## What biaxial strain in the (0001) plane gives LiLa2FeO6 (R-3) the in-plane stress we want?

At which biaxial strain in the (0001) plane does the in-plane stress of LiLa2FeO6 (R-3) reach 3.599 GPa, give or take 0.400 GPa? Calculations with CHGNet 0.3.0 in the chgnet package can answer that. Only -2.4, -1.2, +1.2 and +2.4 % are available as settings for the runs.

At +1.2 %, the first calculation comes out at 1.754 GPa.

The value so far is too low. Since more stretching needs more tensile stress, the next setting to try is +2.4 %, which gives 3.676 GPa.

So +2.4 % is the answer, giving 3.676 GPa against a target of 3.599 GPa. It took two runs in all.

Between the runs, an interpolation puts the exact value of 3.599 GPa at about +2.35 %.